# Determining the strain along [001] under uniaxial stress needed for a given volume per atom of Sc2GeTe3Se (Imm2)

Our question concerns Sc2GeTe3Se (Imm2): for which strain along [001] under uniaxial stress is its volume per atom equal to 27.519 Å³, within a tolerance of 0.050 Å³? We answer it by calculation, using UPET 0.3.1 with PET-OMAD-S. In the present case, a calculation can be run at -1.5, 0, +1.5 and +3 % only.

We begin at 0 % and obtain 26.867 Å³.

Our result is too low, and we use what is known to decide the next step. As stretching a crystal usually gives it more volume, the appropriate setting is +3 %. With it we obtain 27.488 Å³.

Since this value is close enough to the target of 27.519 Å³, the search is complete. It took two runs.